Crystal selection by mean nearest-neighbour distance among crystals of space group R-3m

Among 11 crystals of space group R-3m, a crystal with a mean nearest-neighbour distance of 2.1160 Å (tolerance 0.0200 Å) is sought. Each candidate is calculated separately with SevenNet-0 in SevenNet.

Each candidate is listed with its mean atomic mass, which does not need to be calculated.

\begin{tabular}{lr}
\hline
candidate & mean atomic mass (u) \\
\hline
Zr2Hf3N5 & 78.8 \\
ScAgF4 & 38.1 \\
SrPbF4 & 61.8 \\
LiTiO2 & 21.7 \\
Ti4C3O & 30.4 \\
RuSi & 64.6 \\
Fe3Co3S8 & 42.9 \\
HfZn3Al3 & 65.1 \\
TiNbO4 & 34.1 \\
SiGe5N8 & 35.9 \\
NaLiP2F12 & 20.0 \\
\hline
\end{tabular}

For crystals of space group R-3m, earlier results indicate that mean atomic mass and mean nearest-neighbour distance mostly rise together: a higher mean atomic mass goes with a larger mean nearest-neighbour distance. This relation is used to select candidates.

Run 1, Fe3Co3S8: 2.1801 Å.

The value is too high. ScAgF4, with its lower mean atomic mass of 38.1 u, is calculated next and yields 2.1782 Å.

To lower the result, TiNbO4 is chosen, whose mean atomic mass is lower (34.1 u). Its value is 2.1250 Å.

The result agrees with the target of 2.1160 Å within the tolerance. This crystal is therefore the one sought, found after three runs.